### The density of HgTe (zinc blende) as a function of share of Hg replaced by Cd, with a search for a target value

For HgTe (zinc blende), I want the share of Hg replaced by Cd that puts the density at 6.408 g/cm³, within 0.100 g/cm³. The runs use PET-MAD-S 1.6 in UPET 0.3.1. The available settings are 0, 25, 50, 75 and 100 %, and I have no runs between them.

At 0 %, the first result is 7.655 g/cm³. At the extreme setting used first, the computed value is too high. The remaining settings lie on a single side, and 50 % is taken next. It gives 6.670 g/cm³. Drawing a straight line through the last two results, I expect the target at about 63 %. At 75 %, the nearest setting, I get 6.166 g/cm³. I could not find a setting within the tolerance. 50 % and 75 % are adjacent settings whose results bracket 6.408 g/cm³, yet both miss it. 75 % comes closest, at 6.166 g/cm³. Interpolating linearly between them puts the target at about 63 %.